Search for the isotropic strain that gives YP (zinc blende) a target band gap

The isotropic strain is to be found at which YP (zinc blende) has a band gap of 1.64 eV, within 0.01 eV. Calculations are done with PBE in the unnamed code. Runs are restricted to the settings 0, +2.98, +3.4 and +3.63 %.

The search begins at +2.98 %, which gives 1.71 eV. This is too high. With one run, the direction is not yet known, so a second run is made at +3.4 %, giving 1.72 eV. A straight line through the last two runs reaches the target at about +0.04 %. The nearest available setting, 0 %, gives 1.64 eV. With this, the target of 1.64 eV is matched within the tolerance. The search ends here.